Screening crystals of two elements for a target Debye temperature

We search 12 crystals of two elements for one with a Debye temperature of 337.36 K. A deviation of up to 20.00 K is accepted. Each candidate is calculated in turn with optPBE-vdW in VASP.

Earlier calculations give the volume per atom of each candidate. The table lists them.

| candidate | structure | volume per atom (Å³) |
|---|---|---|
| VN | rock salt | 8.819 |
| Ge3C | P-4m2 | 17.733 |
| MnIn2 | P4/mmm | 21.796 |
| SrO | rock salt | 17.637 |
| TiN | rock salt | 9.669 |
| CaO | rock salt | 14.153 |
| BaO | rock salt | 21.660 |
| MnAl2 | P4/mmm | 16.124 |
| MnGa2 | P4/mmm | 16.223 |
| MgO | rock salt | 9.560 |
| CO | rock salt | 8.067 |
| Mn2Al | I4/mmm | 11.621 |

We use a rule from earlier results for crystals of two elements. In these crystals, the Debye temperature mostly falls as the volume per atom rises. So a larger volume per atom points to a lower Debye temperature. The search begins with TiN, which gives 906.51 K. Since the result is too high, the next candidate has a larger volume per atom. It is BaO, whose volume per atom is 21.660 Å³. The calculation gives 297.41 K. The result is too low. The search moves to a smaller volume per atom. The next candidate is SrO, at 17.637 Å³. It yields 434.33 K. The value lies above the target. So the next candidate should have a larger volume per atom. We take Ge3C, whose volume per atom is 17.733 Å³. The result is 429.57 K. The guiding rule and the results so far point to a volume per atom between 17.733 Å³ and 21.660 Å³. Among the untried candidates, none falls in this interval. The search therefore ends here. Of all the results, BaO's value of 297.41 K came closest.